**Searching films with (100) faces for a target electron affinity**

Search over 14 films with (100) faces for an electron affinity of 1.067 eV, within 0.200 eV. One r2SCAN calculation per candidate, run in VASP.

From earlier calculations, the band gap of each candidate is known:

| candidate | crystal structure | film | band gap (eV) |
|---|---|---|---|
| Al2BAsP2(100) | Imm2 | 5.5 Å | 0.4 |
| KHF2(100) | I4/mcm | 5.6 Å | 7.9 |
| Mg2SeS(100) | Pmmn | 7.5 Å | 2.1 |
| TaAlO4(100) | C2/m | 11.6 Å | 4.4 |
| Al2Ga3Sb4As(100) | Imm2 | 4.3 Å | 1.1 |
| KLaTiO4(100) | P4/nmm | 7.6 Å | 3.4 |
| GaInAg2Se4(100) | I-4 | 12.0 Å | 0.7 |
| Al2PN(100) | P-4m2 | 16.0 Å | 1.0 |
| ZrSiGe2O8(100) | Cmmm | 9.3 Å | 1.5 |
| Mg5Te3Se2(100) | C2/m | 13.7 Å | 1.8 |
| In5Sb3P2(100) | Imm2 | 4.4 Å | 1.6 |
| GeSnO4(100) | I-4m2 | 3.9 Å | 2.8 |
| NaZnSb(100) | P4/nmm | 4.4 Å | 0.7 |
| Sc2GaN3(100) | Cmc2_1 | 5.4 Å | 1.3 |

In earlier results for films with (100) faces, band gap and electron affinity mostly move in opposite directions: a larger band gap goes with a smaller electron affinity. The next candidate is chosen on that basis. Starting with NaZnSb(100): 2.712 eV. Too high, so a crystal with a larger band gap is next: KLaTiO4(100) (band gap 3.4 eV). It gives 1.356 eV. From the last two results on a straight line, the target lies at about 4.0 eV in band gap. The run on TaAlO4(100) (4.4 eV) gives 3.480 eV. The rule of thumb fails for TaAlO4(100): its result moved away from the target. So band gap is not the only factor. The search goes on. To bring the value down, KHF2(100) is chosen for its larger band gap (7.9 eV). Result: 0.965 eV. The result is close enough to 1.067 eV, and the search ends with this crystal.